For RbYS2 (R-3m), the biaxial strain in the (0001) plane is changed until the band gap comes to 2.26 eV, within 0.01 eV. Method: PBEsol. Program: Quantum ESPRESSO 7.5. Runs are available only at -0.8, 0, +0.8 and +1.6 %.

The search starts at 0 %. The result is 2.15 eV. That is too low. One run does not show which way to go. A second run is made at +0.8 %. It gives 2.21 eV.

A linear estimate from the last two runs puts the target at about +1.47 %. The next run is at +1.6 %, the nearest setting. Result: 2.26 eV. This is within the tolerance. The search ends.

All runs are listed below in the order in which they were made.

\begin{tabular}{lr}
\hline
strain (\%) & band gap (eV) \\
\hline
0 & 2.15 \\
0.8 & 2.21 \\
1.6 & 2.26 \\
\hline
\end{tabular}